Adjusting the strain along [100] under uniaxial stress until TaWMo2N2 (P2_1/m) has the required uniaxial stress

I looked for the strain along [100] under uniaxial stress at which the uniaxial stress of TaWMo2N2 (P2_1/m) hits −4.98 GPa (tolerance 0.50 GPa), using SevenNet-0 in SevenNet 0.13.0. Runs are only available at -3, -1.5, +1.5 and +3 %.

At +1.5 % the result is 2.25 GPa. Since more stretching needs more tensile stress and the value so far is too high, −1.5 % is the next setting to try. It gives −2.42 GPa.

A linear estimate from the last two runs points to about −3.1 %, so I ran the nearest setting, −3 %: −5.26 GPa. This is within the tolerance, and the search is done.

For reference, here are all the runs in the order they were made.

```
strain (%)  uniaxial stress (GPa)
1.5                          2.25
−1.5                        −2.42
−3                          −5.26
```